Exercise: at which biaxial strain in the (001) plane does the density of IrO2 (rutile) reach 12.196 g/cm³, within 0.020 g/cm³? We answer this with calculations using LDA in SIESTA. The allowed settings are -2.25, -1.5, -0.75 and 0 %. We cannot run a calculation at any other setting.

We start at 0 %. The result is 12.126 g/cm³. The value so far is too low. We know that stretching a crystal usually lowers its density. So the next setting is -1.5 %, on the side this points to. It gives 12.377 g/cm³. By a linear estimate, the target is reached at about -0.42 %. We take -0.75 %, the nearest setting. The run gives 12.250 g/cm³. Compare the neighbouring settings -0.75 % and 0 %. One result lies above 12.196 g/cm³ and one below. Neither is within the tolerance, so no setting fits. The nearer result belongs to -0.75 %: 12.250 g/cm³. A straight line between them meets the target at about -0.42 %.